BaSrNb2O6 (P4/mmm): finding the pressure that gives a target lattice parameter a

The aim was a lattice parameter a of 3.9477 Å for BaSrNb2O6 (P4/mmm), within 0.0060 Å, by varying the pressure. Calculations used r2SCAN in GPAW 26.7.0. Only 0, 5, 10 and 20 GPa are available as settings for the runs.

The run at 0 GPa gives 4.0656 Å.

The current result is too high. Because pressure usually shortens the lattice parameters, the search moved to 10 GPa, which gave 4.0004 Å.

A straight line through the last two runs reaches the target at about 18.1 GPa. The nearest available setting is 20 GPa, which gives 3.9468 Å.

The result is close enough to 3.9477 Å, so no further runs were needed.